The task is to find the pressure that puts the minimum direct gap of PtSnSe2S2 (Pm) at 0.20 eV, with a tolerance of 0.04 eV. We calculate with LAK, using VASP. The geometries come from an earlier relaxation with PBE+D3(BJ), not from the method used for the values. The available settings are 0, 2, 4 and 8 GPa. There are no runs at any other setting.

At 0 GPa, the result is 0.98 eV.

We started at one end of the settings and landed too high. So the search continues on the only side left, with 2 GPa, giving 0.63 eV.

On a straight line through the last two results, the target sits at about 4.5 GPa. At 4 GPa, the nearest setting, we get 0.40 eV.

Closer, but not there yet. Further in the same direction, at 8 GPa, we get 0.17 eV.

That is close enough to 0.20 eV, within the tolerance, so the search ends after four runs.